### Finding a crystal with a target transverse speed of sound among crystals that contain carbon

This section identifies a crystal among 15 crystals that contain carbon whose transverse speed of sound equals 3.04 km/s within 0.10 km/s. Each candidate is calculated in turn with SevenNet-l3i5 in SevenNet 0.13.0. The following table gives the known mean atomic mass of each candidate.

| candidate | structure | mean atomic mass (u) |
|---|---|---|
| Hf5CN4 | R-3m | 96 |
| TaCrC2 | R-3m | 64 |
| Hf4Cr2C3N3 | Pm | 75 |
| NbSiC2 | R3m | 36 |
| HfSiC2 | P6_3mc | 58 |
| Ta3V3C2N | P3 | 82 |
| TiNbAlC | P-6m2 | 45 |
| CaAl2C2 | P-3m1 | 24 |
| Si9C | I-4m2 | 26 |
| Zr3C2N | I4/mmm | 52 |
| Ta3Mo3C2N | P3 | 97 |
| Si2Ge3Sn2C | Cmm2 | 65 |
| HfNbC2 | P-3m1 | 74 |
| Ti3CN2 | C2/m | 31 |
| HfWC | P3m1 | 125 |

The choice of candidates follows a trend seen in earlier results for crystals that contain carbon. In these, a higher mean atomic mass usually comes with a lower transverse speed of sound. We start with Ti3CN2 and obtain a transverse speed of sound of 5.48 km/s. The value exceeds the target. We therefore choose Hf5CN4, whose mean atomic mass is higher at 96 u, and obtain 3.07 km/s. The calculation for Hf5CN4 gives 3.07 km/s and thus meets the target.